### Films that contain germanium: selection by ionisation energy

Target: an ionisation energy of 4.183 eV, within 0.100 eV. Candidates: 11 films that contain germanium. Each is calculated in turn with r2SCAN, using VASP. Structures had been relaxed with LDA before these calculations. Earlier calculations give the band gap of each candidate:

| candidate | crystal structure | film | band gap (eV) |
|---|---|---|---|
| GeO2(0001) | P3_121 | 5.6 Å | 2.481 |
| Si3Ge(100) | C2/m | 18.9 Å, H-capped | 0.972 |
| Ge5Te4S(010) | Cm | 8.1 Å | 0.736 |
| GeSn(10-10) | wurtzite | 7.4 Å, H-capped | 1.072 |
| Si2GeN4(010) | P2_1/m | 7.4 Å | 1.293 |
| Sc2GeTe3Se(010) | Imm2 | 8.6 Å | 0.335 |
| Sc2GeTe2Se2(100) | Imm2 | 8.3 Å | 0.495 |
| GeS2(10-10) | P3_221 | 11.5 Å | 2.297 |
| SiGeO4(100) | Pmn2_1 | 8.3 Å | 1.914 |
| Ge2Sb2Se5(010) | Cm | 11.2 Å | 0.614 |
| GeSnS2(010) | Cm | 5.8 Å | 0.310 |

In earlier results for films that contain germanium, band gaps and ionisation energies mostly rise together. A larger band gap thus suggests a higher ionisation energy.

The first candidate is GeS2(10-10). Its ionisation energy comes out as 6.433 eV. Since the value is too high, the next candidate has a smaller band gap: Si3Ge(100), with 0.972 eV. Result: 4.760 eV. By a straight line through the last two points, the target lies near a band gap of 0.515 eV. Sc2GeTe2Se2(100), with 0.495 eV, comes closest and gives 4.456 eV. To lower the result, the next crystal has a smaller band gap: Sc2GeTe3Se(010), 0.335 eV, giving 4.404 eV. The value exceeds the target, so the choice moves to a smaller band gap. GeSnS2(010) (0.310 eV) gives 4.239 eV. GeSnS2(010) meets the target of 4.183 eV with 4.239 eV, after five runs.